# Matching a wanted maximum zone-centre phonon frequency without LO shift among crystals that contain arsenic

I had 13 crystals that contain arsenic and wanted one with a maximum zone-centre phonon frequency without LO shift of 699.44 cm⁻¹, give or take 30.00 cm⁻¹. Using PET-OMAD-S in UPET, I calculated the maximum zone-centre phonon frequency without LO shift for one candidate after another.

For each candidate, the mean nearest-neighbour distance is known from earlier calculations. Here are the values.

| candidate | structure | mean nearest-neighbour distance (Å) |
|---|---|---|
| VWAsC | R3m | 2.21 |
| Al2In4AsP5 | Pm | 2.45 |
| LiAsSe2 | R3m | 2.71 |
| Ga5AsP4 | I-4m2 | 2.37 |
| BaZnPdAs2 | C2/m | 2.69 |
| GaB5As3N3 | Cm | 1.72 |
| Al2InAsP2 | P3m1 | 2.43 |
| Ga6SbAsP4 | C222 | 2.40 |
| InB3As2N2 | P3m1 | 1.78 |
| Al3AsP2 | I-4m2 | 2.39 |
| Ni2AsP | P-6m2 | 2.35 |
| AlGa3SbAs3 | Cm | 2.47 |
| Zr4As5P3 | Pm | 2.66 |

Earlier results for crystals that contain arsenic show that those with a larger mean nearest-neighbour distance mostly have a lower maximum zone-centre phonon frequency without LO shift, and I used this to guide my choice.

I began with Ga5AsP4 and got 369.08 cm⁻¹. That is too low, so next comes a crystal with a smaller mean nearest-neighbour distance: GaB5As3N3, with 1.72 Å. It gives 905.76 cm⁻¹. Since the value is too high, I chose InB3As2N2, with a mean nearest-neighbour distance of 1.78 Å, which is larger. The result is 924.01 cm⁻¹. Against the rule of thumb, the result for InB3As2N2 drifted away from the target. The mean nearest-neighbour distance alone does not decide, and I went on. Since the value is too high, I chose VWAsC, with a mean nearest-neighbour distance of 2.21 Å, which is larger. The result is 701.95 cm⁻¹. So VWAsC it is, with 701.95 cm⁻¹. That took four runs.